Which of the crystals of space group P4/mmm that contain cobalt has the maximum atomic spin moment we need

Here is the search for a maximum atomic spin moment of 2.50 μB, within 0.09 μB, among 8 crystals of space group P4/mmm that contain cobalt. The maximum atomic spin moment was calculated for one candidate at a time, with LDA in GPAW 26.7.0. The structures had already been relaxed with PBE before any of these calculations.

From earlier calculations, the density of states near the Fermi level of each candidate is as follows:

```
candidate   DOS within 0.2 eV of the Fermi level (states/eV per atom)
Fe2CoNi                                                           1.3
MnCo7                                                             1.5
Co2NiRu3                                                          1.7
Al2CoRh                                                           0.4
AlCo2Ir                                                           1.1
Co5Si3Ge2                                                         0.8
Co7Cu                                                             1.2
Al4CoRhIr2                                                        0.3
```

I chose candidates with one trend in mind: in earlier results for crystals of space group P4/mmm that contain cobalt, those with a higher density of states near the Fermi level tend to have a larger maximum atomic spin moment. First up was Al4CoRhIr2, at 0.29 μB. Since the result is below the target, I picked Fe2CoNi, whose density of states near the Fermi level is higher, at 1.3 states/eV per atom. It came out at 2.65 μB. A linear estimate from the last two points suggests a density of states near the Fermi level of roughly 1.2 states/eV per atom. The closest remaining candidate is Co7Cu at 1.2 states/eV per atom, which gave 1.65 μB. No luck, I'm sorry to say. The search is done, and whilst the results and the guiding rule suggest a density of states near the Fermi level somewhere from 1.2 states/eV per atom to 1.3 states/eV per atom, there isn't an untried candidate within those bounds. Of everything tested, Fe2CoNi came nearest, at 2.65 μB.